### Finding a target energy above the bulk among sheets that contain phosphorus

To find, among 14 sheets that contain phosphorus, the one with an energy above the bulk of 0.54 J/m², within 0.04 J/m², I calculated the candidates one by one using PBE+D3(BJ) in the unnamed plane-wave code. The following table gives the mean nearest-neighbour distance of all the candidates, as found in earlier calculations.

| candidate | form | mean nearest-neighbour distance (Å) |
|---|---|---|
| AsPS3 | 2 layers | 2.1690 |
| WPI | 3 layers | 2.5578 |
| GeP | single layer | 2.3506 |
| NiPS3 | 2 layers | 2.1262 |
| TiGePTe2 | 2 layers | 2.6522 |
| MoPBr | single layer | 2.5090 |
| AgBiP2Se6 | 4 layers | 2.3366 |
| SiGe5AsP5 | single layer | 2.3403 |
| MoPI | 4 layers | 2.5507 |
| TiPS3 | single layer | 2.1505 |
| MgTiP2S6 | single layer | 2.1600 |
| As4P3I3 | 2 layers | 2.4605 |
| VBiP2Br2 | 2 layers | 2.4865 |
| Cu2WP2Cl2 | 3 layers | 2.2740 |

In earlier results for sheets that contain phosphorus, the ones with a larger mean nearest-neighbour distance mostly have a higher energy above the bulk too, so I picked candidates with that in mind. The first candidate was SiGe5AsP5, with an energy above the bulk of 0.48 J/m². Being too low, the result pointed to a crystal with a larger mean nearest-neighbour distance. That was GeP, at 2.3506 Å, with a result of 0.52 J/m². That makes this crystal the one being looked for, and the search stops here.